# WMo2 (C2/m): adjusting shear strain between [010] and [001] to reach a set mean nearest-neighbour distance

To find the shear strain between [010] and [001] at which the mean nearest-neighbour distance of WMo2 (C2/m) comes to 2.69 Å within 0.01 Å, we ran EAM calculations in LAMMPS 22 Jul 2025. The possible settings were 0, +1.8, +3.6 and +5.4 %, and runs were restricted to these.

The first run, at 0 %, gave 2.73 Å.

After the first run at the end of the range gave too high a value, the only settings left were on one side of it. We ran +3.6 % next. The result was 2.71 Å.

Still short of the target, though moving the right way. We went on to +5.4 %, which gave 2.69 Å.

The value was within the tolerance, so we stopped after three runs.